To find which of 10 sheets that contain sulfur reaches an electron affinity of 4.48 eV within 0.07 eV, the candidates are calculated one after another with SIESTA 5.4.2 at the PBE+D3(BJ) level. For each of the candidates, the mean nearest-neighbour distance has already been calculated in earlier work, and these values are collected in the table below.

```
candidate	form	mean nearest-neighbour distance (Å)
Al2SeS	single layer	2.401
SnSeS	2 layers	2.657
GaInS2	2 layers	2.464
GaS	single layer	2.367
Bi2Te2S	2 layers	3.028
ZnCdP2S6	single layer	2.181
BiSbS3	single layer	2.714
Ga2SeS	single layer	2.433
SnS2	single layer	2.610
InS	single layer	2.555
```

Since earlier results for sheets that contain sulfur show that those with a larger mean nearest-neighbour distance mostly have a larger electron affinity, the mean nearest-neighbour distance of each candidate offered a guide to where its electron affinity would lie. Al2SeS is taken as the first candidate and yields 3.88 eV. Since the target is undershot, the next candidate is SnS2, whose mean nearest-neighbour distance is larger at 2.610 Å, and it returns 5.31 eV. The linear estimate points to a mean nearest-neighbour distance of about 2.489 Å, and among the crystals still available GaInS2, at 2.464 Å, lies closest. It gives 4.51 eV. This value matches the target of 4.48 eV within the tolerance, so this crystal is the one sought.